### Setting the volume per atom of Al2NiCuRu2 (P4mm) by pressure

The aim is the pressure at which the volume per atom of Al2NiCuRu2 (P4mm) comes to 11.480 Å³, within 0.050 Å³. The runs use PBEsol in Quantum ESPRESSO. Calculations are available only at 0, 5, 10 and 20 GPa.

A first calculation at 0 GPa returns 12.468 Å³. It is known that pressure lowers the volume per atom. The value so far is too high, so the search continues with 5 GPa, which yields 12.188 Å³.

Drawing a straight line through the last two points puts the target near 17.6 GPa. At 20 GPa, the nearest available setting, the value is 11.509 Å³. This matches the target within the tolerance. The search ends here, after three runs.